We want the mean nearest-neighbour distance of Sc2GaIn2N5 (Cm) to come to 2.2076 Å, within 0.0020 Å, and ask which shear strain between [100] and [010] achieves this. The answer comes from MACE-MPA-0 calculations in MACE. The choice is restricted to 0, +1.5, +3 and +4.5 %, since these are the only settings at which a run can be made.

At +4.5 %, the starting point, the result is 2.1790 Å. Starting at an end of the range gave a value that was too low. That leaves a single direction to search in, and the next choice is +1.5 %. It yields 2.2076 Å. This meets the tolerance, and no further runs are needed.